The question was which of 11 crystals of three elements had a formation energy of −0.6879 eV/atom, within 0.0800 eV/atom. I calculated the formation energy for one candidate at a time with PBEsol in VASP.

The mean nearest-neighbour distance of each candidate was already known from earlier calculations:

| candidate | mean nearest-neighbour distance (Å) |
|---|---|
| Ti2AlC (R-3m) | 2.289 |
| Zr2N2O (Pnma) | 2.211 |
| Sr2RhO4 (I4/mmm) | 2.101 |
| PdPt5Ge3 (Amm2) | 2.495 |
| LuRu2Sn (Heusler) | 2.798 |
| Li2Sn2C3 (R3m) | 2.160 |
| GaInAs2 (Imma) | 2.703 |
| LiMnSb2 (P4/nmm) | 2.812 |
| Zn2SeS (P3m1) | 2.364 |
| VPF (Cmmm) | 2.117 |
| Al4CuRu (C2/m) | 2.587 |

Among crystals of three elements, earlier results showed mean nearest-neighbour distance and formation energy mostly rising together: a larger mean nearest-neighbour distance usually meant a higher formation energy. This guided the choice.

I started with GaInAs2, which gave −0.0289 eV/atom. Since the value was too high, I went for PdPt5Ge3, with a smaller mean nearest-neighbour distance of 2.495 Å. It came out at −0.4069 eV/atom. From a linear estimate based on the last two results, the target corresponded to a mean nearest-neighbour distance of roughly 2.340 Å. The closest remaining candidate was Zn2SeS, at 2.364 Å, which gave −0.7248 eV/atom. That was within the tolerance of the target, so this crystal was the one I was looking for.